The task is to pick from 12 crystals of space group P3m1 one whose minimum optical phonon frequency is 29.8 cm⁻¹, to within 2.0 cm⁻¹. I run r2SCAN calculations in VASP for one candidate after another.

The table below shows the volume per atom for every candidate, taken from earlier calculations.

| candidate | volume per atom (Å³) |
|---|---|
| Al4SbAs2P | 23.793 |
| YAl2GaN4 | 12.408 |
| In4Sb2AsP | 31.070 |
| GaInBi2 | 35.421 |
| Ga3SbAs2 | 24.780 |
| Al3Bi2As | 28.856 |
| AlCuAg | 14.764 |
| GaIn2SbAs2 | 28.622 |
| MgHg2Te2S | 31.455 |
| Cd4Se3S | 28.036 |
| SiSnP2 | 26.792 |
| Al4Sb2AsP | 25.433 |

In earlier results for crystals of space group P3m1, the minimum optical phonon frequency is mostly lower when the volume per atom is larger. This tells me which candidate to try.

My first choice is GaIn2SbAs2, which gives 34.5 cm⁻¹. The result is above the target. Next I try In4Sb2AsP, whose volume per atom is larger (31.070 Å³), and obtain 29.4 cm⁻¹. This crystal is the answer, and I need no further candidates.